We have 14 crystals that contain tin and want the one whose mean nearest-neighbour distance is 2.57 Å, give or take 0.01 Å. Each candidate is calculated separately with GFN1-xTB in tblite.

For each candidate the mean atomic mass is already available:

| candidate | mean atomic mass (u) |
|---|---|
| SiGe4Sn3 (R3) | 84 |
| Si5Sn3 (Cm) | 62 |
| Si4GeSn (Pmma) | 51 |
| SiGe2Sn (P31m) | 73 |
| GeSn (Pmma) | 96 |
| Si2Ge3Sn3 (Fmm2) | 79 |
| Ge7Sn5 (R3) | 92 |
| Si8GeSn2C (Cm) | 46 |
| SiGeSn2 (Imm2) | 85 |
| SiSn (Pm) | 73 |
| Ge11Sn5 (Pm) | 87 |
| Mo3SnSe8 (Imm2) | 87 |
| Si3Ge2SnC2 (Cm) | 47 |
| Si2Ge3Sn3 (Pmm2) | 79 |

Earlier results for crystals that contain tin show that those with a higher mean atomic mass mostly have a larger mean nearest-neighbour distance. That is a useful guide when choosing the next candidate.

1. First up is Si2Ge3Sn3 (Fmm2), with a mean nearest-neighbour distance of 2.51 Å.
2. The result is below the target, so I moved to a crystal with a higher mean atomic mass, namely Ge11Sn5 (87 u). That gives 2.51 Å.
3. To bring the value up, the next candidate needs a higher mean atomic mass. That is GeSn, with 96 u, which gives 2.57 Å.

So this crystal is the one, found after three runs.